Target: net spin moment per atom equal to 0.4 μB within 0.1 μB, among 13 crystals of space group Pm. Method PBE, code VASP 6.6.1, one candidate per run.

The density of states near the Fermi level of each candidate is known from earlier calculations:

| candidate | DOS within 0.2 eV of the Fermi level (states/eV per atom) |
|---|---|
| NiPt2RuSi4 | 0.35 |
| Fe3Mo3GeSn | 0.65 |
| V4CoNiPt2 | 0.97 |
| CoRu3Si4 | 0.62 |
| MnCoNi2B4 | 0.42 |
| CoIr | 1.35 |
| Co2Ni2PtSi3 | 0.68 |
| Fe3Rh3AsP2 | 0.69 |
| Fe2CoNiB4 | 0.49 |
| Co2Ag3PdSn2 | 0.74 |
| Hf2Ta3CrSb2 | 0.83 |
| Co3Ni3Pd2 | 1.29 |
| Co5Cu2Ag | 1.02 |

In crystals of space group Pm, the density of states near the Fermi level and net spin moment per atom have mostly moved together in earlier results: a higher density of states near the Fermi level, a larger net spin moment per atom. That is used to pick the next candidate.

First candidate: CoIr, with a net spin moment per atom of 0.9 μB.

Too high, so next a crystal with a lower density of states near the Fermi level: V4CoNiPt2 (0.97 states/eV per atom), which gives 0.4 μB.

This crystal meets the target within the tolerance. Total: two runs.